The search described here concerns the biaxial strain in the (0001) plane at which the density of SnSeS (P3m1) attains 5.21 g/cm³, allowing a deviation of 0.01 g/cm³. It relies on calculations with PBE+D3(BJ), run in VASP 6.6.1. The set of permitted settings comprises -1.5, -0.75, 0, +0.75 and +1.5 % and nothing beyond these.

A first calculation is carried out at −1.5 % and returns 5.38 g/cm³. The result so far is too high. The relation that stretching a crystal usually lowers its density determines the side on which the search continues, and the calculation at −0.75 % yields 5.33 g/cm³. The last two runs, joined by a straight line, indicate the target at roughly +1.05 %. The closest setting that can be used is +0.75 %, where the result is 5.25 g/cm³. Drawing a straight line through the two most recent runs gives an estimate of about +1.50 %. Of the available settings, +1.5 % lies nearest, and the run there gives 5.22 g/cm³. With 5.22 g/cm³ at +1.5 %, the target is reached. The search thus concluded after four runs.